This section asks which biaxial strain in the (001) plane gives Ga (Cmce) a mean nearest-neighbour distance of 2.4917 Å, within 0.0030 Å, and answers it with RPBE+D3 calculations in VASP 6.6.1. Calculations can be done at -3.6, -2.4, -1.2 and 0 % and at no other setting.

The first run, at −3.6 %, gives 2.4785 Å.

It is known that stretching a crystal usually moves its atoms apart. With the current value too low, the search continues at −1.2 %, which yields 2.5109 Å.

The last two runs, joined by a straight line, point to about −2.6 %. At −2.4 %, the nearest setting available, the result is 2.4931 Å.

The result lies close enough to 2.4917 Å, so the search stops after three runs.